Using PBE+D3(BJ) in GPAW 26.7.0, we look for the strain along [0001] under uniaxial stress at which the band gap of ZnSiO3 (R32) equals 2.845 eV to within 0.010 eV. The structures used here were not relaxed with the same method: they had been relaxed with PBE beforehand. Keep in mind that calculations are available only at 0, +1.2, +2.4 and +3.6 %, so the answer has to be one of these settings.

The calculation at 0 % comes out at 2.990 eV. Result of the first run, at an extreme setting: too high. Settings on one side are therefore excluded, and +2.4 % is run next. It gives 2.851 eV. That is within the tolerance, which ends the search after two runs.